The question in this part is which of 10 crystals that contain phosphorus has a volume per atom of 23.6 Å³, within 0.4 Å³, where the volume per atom is calculated for one candidate at a time with PBE in the unnamed plane-wave code.

The mean atomic mass of every candidate is already known and is listed in the table below.

```
candidate      structure  mean atomic mass (u)
GePN3               Amm2                 29.12
Mn2PF                 Cm                 39.96
Ba2GaPO6            Pmm2                 47.14
Ga5InAs3P3          P31m                 65.09
SbAs6P5               Cm                 60.51
Al3In3Sb2AsP3       Pmm2                 69.73
AlGa2In2P5         I-4m2                 55.09
AlInP2              P3m1                 50.94
Al4SbAs2P           Pmm2                 51.31
HfTiSbP            P-6m2                 94.77
```

Since earlier results for crystals that contain phosphorus show that a higher mean atomic mass generally comes with a larger volume per atom, this was used as a guide in the search. I started with Al4SbAs2P, and its volume per atom comes out as 24.3 Å³. The value is above the target, so the search moves to a candidate with a lower mean atomic mass. This is Ba2GaPO6, whose mean atomic mass is 47.14 u, and it gives 14.0 Å³. A straight line through the last two results puts the target at a mean atomic mass of about 51.03 u. Of the remaining candidates, AlInP2 comes closest with 50.94 u, and it gives 23.5 Å³. That is within the tolerance, which identifies this crystal as the one being searched for.